Volume per atom of Cu2PbO2 (C2/c) as a function of biaxial strain in the (001) plane

At which biaxial strain in the (001) plane does the volume per atom of Cu2PbO2 (C2/c) reach 15.12 Å³, within 0.02 Å³? Calculations with PET-OMat-S in UPET 0.3.1 answer this. The data set covers -2.25, -1.5, -0.75 and 0 % and no other settings.

Run 1 is at 0 %. The result is 15.52 Å³. The current value is too high. The next setting is -1.5 %, because stretching a crystal usually gives it more volume. The result is 15.25 Å³. A straight line through the last two runs reaches the target at about -2.22 %. The nearest available setting is -2.25 %. It gives 15.13 Å³. This is close enough to 15.12 Å³. The search is complete.